### On the share of As replaced by P required for a given formation energy in GaAlAs2 (Pmc2_1)

Using SIESTA and WC, a series of runs was performed on GaAlAs2 (Pmc2_1) to locate the share of As replaced by P at which its formation energy equals -0.44 eV/atom within 0.01 eV/atom. Only the following settings can be computed: 0, 25, 50, 75 and 100 %.

At 100 %, the initial calculation yields -0.49 eV/atom. The value from the first run, taken at an end of the range, was too low. Since the search cannot go further in that direction, it proceeds to 50 %, where the value is -0.44 eV/atom. The tolerance is satisfied with this run, which concludes the search after two runs.